**Tuning the mean nearest-neighbour distance of ZrHfTi2Si4 (Pmmm) by pressure**

For ZrHfTi2Si4 (Pmmm), the pressure is sought at which the mean nearest-neighbour distance equals 2.667 Å within a tolerance of 0.002 Å. The mean nearest-neighbour distance is calculated with r2SCAN using VASP. Calculations are available only at 0, 3, 6 and 12 GPa.

A first calculation at 0 GPa yields 2.687 Å. The value obtained so far is too high. Since pressure usually brings the atoms closer together, the next setting is 6 GPa, which gives 2.666 Å. With this result inside the tolerance, the search is complete after two runs.